Our target is an in-plane stress of −8.4 GPa for ZnAl2O4 (spinel), with a tolerance of 0.7 GPa. The setting we vary is the biaxial strain in the (001) plane, and each run uses rigid-ion Morse in LAMMPS 22 Jul 2025. Runs are limited to -3, -1.5, +1.5 and +3 %, and no other setting can be chosen.

A first run at +3 % yields 6.1 GPa. The current value is too high. Since more stretching needs more tensile stress, the next setting has to lie on the side that corrects this, which is +1.5 %. It gives 3.2 GPa.

From a straight line through the last two points, the target should lie near −4.5 %. The nearest setting we can use is −3 %, and it gives −7.9 GPa. The result is within the tolerance, which ends the search.

The table below lists every run described above, in the order in which it was made.

```
strain (%),in-plane stress (GPa)
3,6.1
1.5,3.2
-3,-7.9
```